## Searching crystals that contain caesium for a chosen volume per atom

Among 14 crystals that contain caesium, we search for one whose volume per atom equals 18.4 Å³ to within 0.9 Å³. Each candidate is calculated in turn with PET-OMAD-S+D3(BJ) in UPET.

The following table gives the mean atomic mass, already available for all candidates.

```
candidate	structure	mean atomic mass (u)
Cs2Pb2BrCl5	I4/mmm	93.74
CsKPdF6	F-43m	43.60
Cs2HfS3	P2_1/m	90.08
Cs2NaLaBr2Cl4	P4/mmm	72.93
CsAsF6	R-3m	40.23
CsCdF3	cubic perovskite	60.46
Cs2SnPbI6	Pmc2_1	135.31
CsRbBa2Cl6	P4/mmm	70.57
Cs2LuAgI6	Fm-3m	131.01
Cs2NaLaCl6	Fm-3m	64.04
Cs4Pb4BrCl11	Pm	91.51
Cs2Pb2Br3Cl3	Fmmm	102.63
CsRbAgSbCl6	F-43m	66.07
Cs4LiV2AgO8	Cm	54.77
```

For crystals that contain caesium, earlier results indicate that the volume per atom is mostly larger where the mean atomic mass is higher. This relation helps in choosing which candidate to try. The first candidate is CsAsF6, and its volume per atom comes out as 17.3 Å³. Being below the target, this result leads us to CsKPdF6, which has a higher mean atomic mass of 43.60 u. The calculation returns 17.2 Å³. For CsKPdF6, the value moved the wrong way despite its mean atomic mass, which shows that other factors play a part. The search goes on. As the value is too low, the next candidate should have a higher mean atomic mass. For Cs4LiV2AgO8, with 54.77 u, the calculation gives 18.3 Å³. Since this result falls within the tolerance, this is the crystal that was sought, found after three runs.